The goal is a formation energy of -0.62 eV/atom, with a tolerance of 0.09 eV/atom. We go through 13 crystals that contain indium one at a time and calculate the formation energy with r2SCAN+rVV10 in the unnamed code.

Earlier calculations give the volume per atom of each candidate, as listed below.

```json
[
  {"candidate": "LaInBi (I4_1md)", "volume per atom (Å³)": 32.3},
  {"candidate": "InBO3 (R-3c)", "volume per atom (Å³)": 10.4},
  {"candidate": "In2B4AsN5 (Cm)", "volume per atom (Å³)": 14.4},
  {"candidate": "InPbAsI2 (P-6m2)", "volume per atom (Å³)": 41.4},
  {"candidate": "GaInP2 (P3m1)", "volume per atom (Å³)": 22.7},
  {"candidate": "Ba2InSbO6 (P4/mmm)", "volume per atom (Å³)": 14.3},
  {"candidate": "TmInAg2 (Heusler)", "volume per atom (Å³)": 20.6},
  {"candidate": "Ca2TaInO6 (P4/mmm)", "volume per atom (Å³)": 13.2},
  {"candidate": "Li2TmIn (Heusler)", "volume per atom (Å³)": 20.2},
  {"candidate": "GaIn3Se3S (Pm)", "volume per atom (Å³)": 27.3},
  {"candidate": "In5Sb3P2 (R3m)", "volume per atom (Å³)": 30.9},
  {"candidate": "InMoO4 (Cmmm)", "volume per atom (Å³)": 11.9},
  {"candidate": "In2GeTe4 (R3m)", "volume per atom (Å³)": 29.9}
]
```

The search draws on earlier results for crystals that contain indium, which show that a larger volume per atom mostly comes with a higher formation energy. We start with Ca2TaInO6, which gives -2.81 eV/atom. This is too low, so the next candidate has a larger volume per atom: LaInBi, at 32.3 Å³. It gives -0.61 eV/atom. This crystal matches the target of -0.62 eV/atom, so no further candidate is needed.